**Si3GeO8 (C2): the density as a function of the biaxial strain in the (001) plane**

At which biaxial strain in the (001) plane does the density of Si3GeO8 (C2) reach 2.52 g/cm³, within 0.01 g/cm³? Calculations with PBE in GPAW are used to find out. No setting other than 0, +1.5, +3 and +4.5 % is available for a run.

A first calculation at 0 % yields 2.59 g/cm³.

It is established that stretching a crystal usually lowers its density. With the value so far too high, the search continues at +3 %. The result is 2.44 g/cm³.

A straight line through the last two runs reaches the target at about +1.4 %. The nearest available setting is +1.5 %, which gives 2.52 g/cm³.

With the target at 2.52 g/cm³, the result falls within the tolerance. The search therefore stops.